# Finding the share of S replaced by Te that gives Mo2SeS3 (single layer) a target lattice parameter a

I wanted to find the share of S replaced by Te at which the lattice parameter a of Mo2SeS3 (single layer) reaches 3.2033 Å, within 0.0100 Å, using PBEsol calculations in VASP. Calculations can be carried out at 0, 16.7, 66.7, 83.3 and 100 % and at no other setting.

I started at 66.7 % and obtained 3.3418 Å.

With the value too high and only one run done, I chose 16.7 % as a probe. It gave 3.2067 Å.

The result lies within the tolerance of the target, so no further runs are needed.